At which strain along [100] under uniaxial stress does Hf3TiO8 (Immm) attain an effective hole mass of 1.92 mₑ, within a tolerance of 0.01 mₑ? Calculations with PBEsol in VASP 6.6.1 are used to answer this. Runs can be carried out at -3, -1.5, 0, +1.5 and +3 % only.

Starting at 0 %, the value obtained is 1.97 mₑ.
This is too high. Since a single run does not show in which direction to move, a second run is made at +3 %, giving 1.89 mₑ.
On a linear estimate from the last two runs, the target lies near +1.9 %. The closest setting available is +1.5 %, and the result there is 1.92 mₑ.
This result is within the tolerance, and the search ends after three runs.